We look for the biaxial strain in the (010) plane at which TaNb5P6 (Imm2) has a volume per atom of 15.969 Å³, within 0.040 Å³, using PBE in GPAW. Keep in mind that runs can be done only at -2.4, -1.2, 0, +1.2 and +2.4 %.

The search begins with a run at −1.2 %, which gives 15.736 Å³. Because stretching a crystal usually gives it more volume, a value that is too low calls for +1.2 % next. This run gives 16.184 Å³. A straight line through the two latest results hits the target at about 0.0 %. The closest setting is 0 %, with a result of 15.957 Å³. The result lies within the tolerance, and the search is done after three runs.